We determine, with r2SCAN calculations in the unnamed code, the biaxial strain in the (0001) plane that brings the product of resistivity and mean free path of WC (WC type) to 27.30 ×10⁻¹⁶ Ω m² within 0.05 ×10⁻¹⁶ Ω m². The available settings are limited to 0, +1, +2 and +3 %.

We start at 0 %, which gives 27.70 ×10⁻¹⁶ Ω m². Settings on only one side remain after the first run, at an extreme setting, returned a value that is too high. Running +1 % next gives 27.40 ×10⁻¹⁶ Ω m². The change was in the right direction, though too small, so +2 % is tried next, with 27.17 ×10⁻¹⁶ Ω m². No setting meets the target. The target lies between the results for the neighbouring settings +1 % and +2 %, but neither is within the tolerance. The closest is +1 %, with 27.40 ×10⁻¹⁶ Ω m². Linear interpolation between the two results reaches 27.30 ×10⁻¹⁶ Ω m² at about +1.4 %.

The complete sequence of runs described above is given in the following table.

```
strain (%)  resistivity × mean free path (×10⁻¹⁶ Ω m²)
0                                                27.70
1                                                27.40
2                                                27.17
```